The aim here is to find, among 11 crystals that contain calcium, one with a band gap of 3.93 eV to within 0.20 eV. Each candidate is calculated in turn using LDA in the unnamed plane-wave code. For reference, the following table lists the formation energy of each candidate, taken from earlier calculations.

| candidate | structure | formation energy (eV/atom) |
|---|---|---|
| CaHf2PbO6 | P4/mmm | -3.1475 |
| CaTaNb2O6 | Amm2 | -2.6514 |
| Ca2HfSnO6 | C2/m | -3.1437 |
| CaZr2PbO6 | P4/mmm | -3.0842 |
| CaMg5GeSnO2 | Amm2 | -1.3136 |
| CaZrF6 | Fm-3m | -4.0300 |
| CaSn2PbO6 | P4/mmm | -2.0270 |
| BaCaTiRuO6 | Pmmm | -2.8213 |
| CaTiF6 | Fm-3m | -3.8489 |
| CaMgCo4O8 | Amm2 | -1.7966 |
| Ba2SrCaTi4O12 | I4/mmm | -3.5092 |

Earlier results for crystals that contain calcium show that those with a higher formation energy mostly have a smaller band gap, which helps guide the choice here. The search opens with CaMgCo4O8, and its band gap is 0.17 eV. The last result is too low, which points to a crystal with a lower formation energy. For Ca2HfSnO6, with -3.1437 eV/atom, we get 4.14 eV. A straight line through the last two results puts the target at a formation energy of about -3.0724 eV/atom. Of the remaining candidates, CaZr2PbO6 (-3.0842 eV/atom) comes closest, and it gives 2.89 eV. The search ended without a match. Going by the results so far and the rule that guided the search, the wanted crystal should have a formation energy between -3.1437 eV/atom and -3.0842 eV/atom, but none of the untried candidates falls in that range. The closest result was that of Ca2HfSnO6, at 4.14 eV.